The task is to find the pressure at which BN (P6_3/mmc) has a band gap of 3.83 eV, to within 0.01 eV. The band gap is calculated with LDA in GPAW. The available settings are 0, 2, 4 and 8 GPa, and no other values can be run.

Starting at 4 GPa, we obtain 3.89 eV. Too high so far. To learn which way the value moves, we make a second run at 0 GPa, which gives 4.01 eV.

The last step went the wrong way, so the next run is at 8 GPa, on the other side. It gives 3.83 eV. That result is close enough to 3.83 eV, and the search stops after three runs.